The aim is to identify, among 11 crystals that contain selenium, a crystal whose density is 6.003 g/cm³ within 0.100 g/cm³. Candidates are calculated sequentially with PBE+D3(BJ), using GPAW.

Known values of the mean atomic mass are available for all candidates and are given in the following table.

| candidate | mean atomic mass (u) |
|---|---|
| VW3Se3S5 (P3m1) | 83 |
| PtMoSe4 (P-6m2) | 101 |
| HfSnSe2S2 (P2/m) | 87 |
| ZrSe2 (P2_1/c) | 83 |
| W2MoSe2S4 (Cm) | 83 |
| TaMoTe2Se2 (P-6m2) | 115 |
| VSnSe4 (P2/m) | 81 |
| TaSbSe4 (Cm) | 103 |
| RuSe2 (CdI2 type) | 86 |
| Sn3Se4S2 (P-1) | 82 |
| Na2Ga2TeSe3 (P3m1) | 69 |

Earlier results for crystals that contain selenium show that those with a higher mean atomic mass mostly have a higher density. This guides the choice of candidates.

The search begins with TaSbSe4, which gives 7.106 g/cm³. The result is too high. The next candidate therefore has a lower mean atomic mass: RuSe2, at 86 u, which gives 7.645 g/cm³. Contrary to expectation from the mean atomic mass, the result for RuSe2 is further from the target. The search proceeds with the remaining candidates. Since the value exceeds the target, the search moves to a lower mean atomic mass and takes Na2Ga2TeSe3 (69 u). Its result is 4.633 g/cm³. A straight line through the last two results places the target at a mean atomic mass of about 77 u. Of the remaining candidates, VSnSe4 comes closest, at 81 u, and gives 6.014 g/cm³. The value is within the tolerance of the target, so this is the crystal that was looked for, and four runs were needed.